### Screening crystals that contain cobalt by volume per atom

This search goes through 14 crystals that contain cobalt looking for a volume per atom of 16.7 Å³ (tolerance 0.3 Å³). Each candidate is calculated on its own, using CHGNet 0.3.0 in the chgnet package.

Known mean atomic mass values for the candidates:

```
candidate    structure  mean atomic mass (u)
CoTe         NiAs type                 93.27
FeCoNiPd          P2/m                 69.97
MnGaCo2        Heusler                 60.63
CoPdF4            Cmmm                 40.22
CoSn         NiAs type                 88.82
CoSnPF          P4/mmm                 56.90
Mn3Ga2Co6Sn      P-3m1                 64.71
Mn2CoNi         P4/mmm                 56.88
Li4FeCo3O8        R-3m                 24.27
CoNi2Sn6        I4/mmm                 98.73
FeCoPt            P3m1                103.29
Ti2CoNiO6           R3                 30.94
AlCoRuSn          P4mm                 76.42
Zr2CoP          P2_1/m                 68.09
```

Among crystals that contain cobalt, a higher mean atomic mass mostly goes with a larger volume per atom in earlier results. We use that to guide the choice.

Li4FeCo3O8 goes first and gives 8.5 Å³. That falls short. Trying a higher mean atomic mass with CoSn (88.82 u) gives 16.9 Å³. This is the crystal we were looking for, found after two runs.